This section determines the strain along [1-100] under uniaxial stress that brings the band gap of Ti2AlCuO6 (R3) to 1.007 eV within 0.007 eV. The calculations use PBE in Quantum ESPRESSO. We can run the calculation only at -3, -2, -1 and 0 %.

The search opens with a run at 0 %. It yields 1.027 eV.

An extreme setting starts the search, and its result exceeds the target. This leaves candidates on one side only. Among them, -1 % comes next and gives 0.993 eV.

The settings -1 % and 0 % are neighbours, and the target 1.007 eV lies between their results, yet neither result falls within the tolerance. The closer of the two is -1 %, with 0.993 eV. A straight line between the two results reaches the target at about -0.6 %.